Goal: an electronic permittivity of 6.06, to within 0.20. The candidates are 13 crystals that contain boron. PBEsol calculations in the unnamed plane-wave code are run for one at a time. From earlier calculations, we already have the band gap for each candidate:

```
candidate    structure  band gap (eV)
Sc2Al3BN6           Cm            1.8
Al2BN3            P3m1            4.3
ScAl2B2N5          R3m            2.3
BP            wurtzite            0.8
YAlBN3            P3m1            1.6
BAs        zinc blende            1.1
B3BiO6              C2            3.9
B3P2C6N             P1            1.5
ScAlBN3           P3m1            2.7
ScBN2           Pmc2_1            1.2
Al2GaB5N8           Pm            3.9
AlBP2              R3m            0.3
ScBN2             P3m1            1.5
```

We can use a trend here. Earlier results for crystals that contain boron show that the electronic permittivity is mostly lower where the band gap is larger. This points to the next candidate. Candidate one is Al2BN3. Its calculated electronic permittivity is 4.82. Below target, so the search turns to a smaller band gap. B3BiO6 has 3.9 eV and gives 3.48. The result for B3BiO6 moved away from the target. The rule of thumb failed here. Band gap is not all that counts. The search goes on. Since the value falls short, a candidate with a smaller band gap comes next. That is ScAl2B2N5 (2.3 eV), which gives 5.74. The linear estimate is a band gap of about 2.1 eV. Nearest among the rest is Sc2Al3BN6, with 1.8 eV. Its result is 6.09. That is close enough to 6.06. The search ends after four runs.